Matching a desired mean nearest-neighbour distance across crystals of three elements

Which of 13 crystals of three elements has a mean nearest-neighbour distance of 2.761 Å, within 0.040 Å? The mean nearest-neighbour distance is determined for one candidate at a time with GPAW using LDA. Listed below is the known mean atomic mass of each candidate crystal.

```
candidate          mean atomic mass (u)
MgNi2Sb (Heusler)                  65.9
CeBC (I4mm)                        54.3
NaInF4 (R-3m)                      35.6
AlNi2Cu (P4/mmm)                   52.0
BeCdO2 (Pmn2_1)                    38.4
ZrCo6Ge6 (P6/mmm)                  67.7
ZrHfAl (Ima2)                      98.9
ZrNi2Sn (Heusler)                  81.8
SiSn2Pb (R3m)                     118.2
Ti6InPb (P-6m2)                    76.2
Al3InP4 (Pm)                       40.0
CdCu2O4 (R3m)                      43.4
BeGeP2 (I-42d)                     35.9
```

Earlier results for crystals of three elements point to a common trend: where the mean atomic mass is higher, the mean nearest-neighbour distance is mostly larger as well. This relation guided the choice of candidates.

Calculated first, ZrNi2Sn has a mean nearest-neighbour distance of 2.668 Å. Too low a result leads next to ZrHfAl, whose mean atomic mass of 98.9 u is higher, and the calculation gives 2.771 Å. The crystal thus satisfies the requirement, and the search concluded after two runs.